## Searching crystals that contain ruthenium for a target formation energy

Among 11 crystals that contain ruthenium, we search for one with a formation energy of -1.9680 eV/atom within 0.0900 eV/atom. Candidates are computed one by one using SevenNet-l3i5 in SevenNet 0.13.0. Previously calculated values of the mean nearest-neighbour distance for all candidates are collected in the table that follows.

```
candidate,mean nearest-neighbour distance (Å)
NbAlRu2 (Heusler),2.69
CoRu5Sn6 (C2/m),2.67
Al3NiRhRu (P4mm),2.56
Ti2CuRu (P4/mmm),2.67
La2AlRuO6 (R-3),2.04
ZrRu (CsCl type),2.84
Sr2ZrRuO6 (P4/mmm),2.19
Ba3RuSn2O9 (P-3m1),2.23
Sc2TaNbRu4 (P4/mmm),2.76
Zn3Ru2 (P4_132),2.58
Zr2RuN3 (P-3m1),2.25
```

Within crystals that contain ruthenium, previous results link a larger mean nearest-neighbour distance mostly to a higher formation energy. The next candidate is chosen with this in mind. First in line is NbAlRu2, with a formation energy of -0.6513 eV/atom. Next is Zr2RuN3, whose mean nearest-neighbour distance of 2.25 Å is smaller. Its result is -0.9227 eV/atom. A smaller mean nearest-neighbour distance is needed, and La2AlRuO6 (2.04 Å) is calculated next, returning -2.6840 eV/atom. The linear estimate for mean nearest-neighbour distance is about 2.13 Å. Of the remaining candidates, Sr2ZrRuO6 (2.19 Å) is nearest and returns -2.4603 eV/atom. A larger mean nearest-neighbour distance is needed, and Ba3RuSn2O9 (2.23 Å) is calculated next, returning -1.9991 eV/atom. This crystal is the one sought, and the search ends after five runs.